# Finding the share of As replaced by Sb that gives GaAs (wurtzite) its wanted density

For GaAs (wurtzite), we search for the share of As replaced by Sb that brings the density to 5.393 g/cm³, within 0.010 g/cm³. Each run uses PBEsol in the unnamed code. Only the settings 0, 25, 50, 75 and 100 % are available for a run, and the search stays within them.

The first run, at 0 %, gives 5.304 g/cm³.

The search starts at the end of the available range, but the value there is too low. As a result, every remaining candidate lies on one side, and 50 % comes next. It yields 5.470 g/cm³.

A straight line through the last two runs reaches the target at about 27 %. The nearest available setting is 25 %, and it gives 5.393 g/cm³.

The search ends here, since the result matches 5.393 g/cm³ within the tolerance.